Target: an electronic permittivity of 4.68 ± 0.20. Candidates: 14 crystals of three elements. Method: PBEsol, the unnamed code, one candidate per run.

The table below lists the band gap of each candidate, taken from earlier calculations.

| candidate | band gap (eV) |
|---|---|
| NaLi3F4 (Pm-3m) | 7.77 |
| AlCuSe2 (R-3m) | 0.91 |
| SrAs2O6 (P-31m) | 3.62 |
| InPS4 (I-4) | 2.25 |
| AlInS3 (R3c) | 1.59 |
| Cs2PtI4 (P4/mmm) | 1.45 |
| ZrSiO4 (P2_1/c) | 2.59 |
| LiNbO3 (R-3) | 3.97 |
| YNbO4 (C2/m) | 3.37 |
| KNbO3 (P4mm) | 1.57 |
| GaCuO2 (R-3m) | 0.93 |
| HfSnS4 (I-4) | 1.43 |
| SrMg2O3 (Immm) | 3.30 |
| Ba4PbO5 (I4/m) | 2.09 |

For crystals of three elements, previous results show that the electronic permittivity is mostly lower where the band gap is larger. The next candidate is chosen with this in mind. The first candidate is SrAs2O6, and its electronic permittivity comes out at 3.54. The result falls short of the target. The next candidate therefore has a smaller band gap: ZrSiO4 (2.59 eV), which gives 4.76. This crystal is therefore the one sought, and no further candidates are examined.